Which of 11 sheets that contain phosphorus has an in-plane Young's modulus of 207.2 N/m within 2.0 N/m? In-plane Young's modulus is calculated one candidate at a time with PBEsol in VASP 6.6.1.

Earlier calculations give the mean nearest-neighbour distance of each candidate:

| candidate | mean nearest-neighbour distance (Å) |
|---|---|
| Zn2PCl | 2.32 |
| AlBP2 | 1.96 |
| Zn2PI | 2.39 |
| CdPO3 | 1.72 |
| Zn2PBr | 2.35 |
| InBiPCl | 2.74 |
| InBiPI | 2.86 |
| Al3P2N | 1.96 |
| Ga3P2N | 1.97 |
| PbPTe3 | 2.58 |
| B3PN2 | 1.54 |

The search is guided by earlier results for sheets that contain phosphorus: where the mean nearest-neighbour distance is larger, the in-plane Young's modulus is mostly lower.

1. Candidate 1 is PbPTe3, with an in-plane Young's modulus of 16.2 N/m.
2. Since the result falls short, the next pick has a smaller mean nearest-neighbour distance: B3PN2 at 1.54 Å, yielding 208.6 N/m.

This crystal is the one looked for, and the search ends here.